Exercise: find the share of W replaced by Nb for which the lattice parameter a of Ta3W5 (Pmmm) equals 3.195 Å to within 0.003 Å. We use PBEsol, as implemented in GPAW 26.7.0. Only the settings 0, 20, 60, 80 and 100 % are available for the calculations.

At 60 %, the calculation gives 3.237 Å.

This is too high. One run alone does not tell us which way to go, so we try 80 %. It gives 3.255 Å.

We draw a straight line through the last two results. It meets the target near 13 %. We run at 20 %, the closest setting, and get 3.200 Å.

The last step went the right way, but not far enough. We continue to 0 %. This gives 3.193 Å.

The value matches the target within the tolerance. The search is complete after four runs.

A finer estimate by interpolation puts exactly 3.195 Å at about 5.7 %.